The Young's modulus of crystals of space group P-3m1 that contain tin: locating a target value

Calculations with PBEsol in the unnamed plane-wave code are used to search 9 crystals of space group P-3m1 that contain tin for one with a Young's modulus of 125 GPa, within 3 GPa. Only one candidate is calculated at a time. The table below lists the volume per atom of the candidates, taken from earlier calculations.

| candidate | volume per atom (Å³) |
|---|---|
| Nb3SnPb2O9 | 13.13 |
| Hg2SnS3 | 21.14 |
| Zn2SnS3 | 18.19 |
| SnSiO4 | 21.92 |
| NiAgSn2 | 19.32 |
| AuRhSn2 | 20.31 |
| In2Au2Sn | 23.19 |
| Cd2SnS3 | 20.97 |
| Ni2SnBi | 17.72 |

The selection is guided by earlier results for crystals of space group P-3m1 that contain tin, in which a larger volume per atom mostly accompanies a lower Young's modulus. The first candidate chosen is SnSiO4. Its Young's modulus is calculated as 69 GPa. Since the result falls short of the target, the next candidate should have a smaller volume per atom. Ni2SnBi is chosen (17.72 Å³), and 129 GPa is obtained. If the last two results are joined by a straight line, the target corresponds to a volume per atom of roughly 18.00 Å³. Among those not yet calculated, Zn2SnS3 (18.19 Å³) is nearest, and the result is 90 GPa. On the basis of the results obtained and the rule used to guide the search, the required crystal is expected to have a volume per atom between 17.72 Å³ and 18.19 Å³. None of the candidates not yet calculated falls within this interval. The closest value found is that of Ni2SnBi, 129 GPa, and the search is therefore ended after three runs.